Using VASP with PBEsol, we search for the share of Ga replaced by Al at which GaCuO2 (R-3m) has a transverse speed of sound of 3.676 km/s, to within 0.040 km/s. Runs can be done at 0, 33.3, 66.7 and 100 %, but not at any setting in between or beyond.

We start at 100 % and get 4.015 km/s.

The value from the first run, taken at one end of the settings, is too high. Settings on one side are all that is left to try. Next comes 66.7 %, giving 3.678 km/s.

This result is close enough, so no further runs are needed.